Target: a maximum zone-centre phonon frequency without LO shift of 632.01 cm⁻¹, within 20.00 cm⁻¹, among 12 crystals that contain aluminium. Candidates are computed in turn with LDA in VASP. Known mean atomic mass of the candidates:

```json
[
  {"candidate": "Y2Al3GaN6", "structure": "P3m1", "mean atomic mass (u)": 34.4},
  {"candidate": "Al2AsP", "structure": "P-4m2", "mean atomic mass (u)": 40.0},
  {"candidate": "AlCu3", "structure": "Fm-3m", "mean atomic mass (u)": 54.4},
  {"candidate": "TiAlRu2", "structure": "Heusler", "mean atomic mass (u)": 69.2},
  {"candidate": "Sc2AlN3", "structure": "I4/mmm", "mean atomic mass (u)": 26.5},
  {"candidate": "Sc2AlGaO6", "structure": "Cm", "mean atomic mass (u)": 28.3},
  {"candidate": "Al3RhN", "structure": "Pm-3m", "mean atomic mass (u)": 39.6},
  {"candidate": "MgZrAlIr", "structure": "F-43m", "mean atomic mass (u)": 83.7},
  {"candidate": "Al6NiRu", "structure": "P-6m2", "mean atomic mass (u)": 40.2},
  {"candidate": "NaAlSeS", "structure": "R3m", "mean atomic mass (u)": 40.3},
  {"candidate": "YAl3O6", "structure": "R3", "mean atomic mass (u)": 26.6},
  {"candidate": "RbZn2Al2", "structure": "I4/mmm", "mean atomic mass (u)": 54.0}
]
```

For crystals that contain aluminium, earlier results suggest that the maximum zone-centre phonon frequency without LO shift is mostly lower where the mean atomic mass is higher, so the choice follows the mean atomic mass.

First up is YAl3O6, at 765.25 cm⁻¹.

To come down, the next choice is Al3RhN, whose mean atomic mass of 39.6 u is higher. It gives 629.60 cm⁻¹.

This crystal is the one the search was looking for.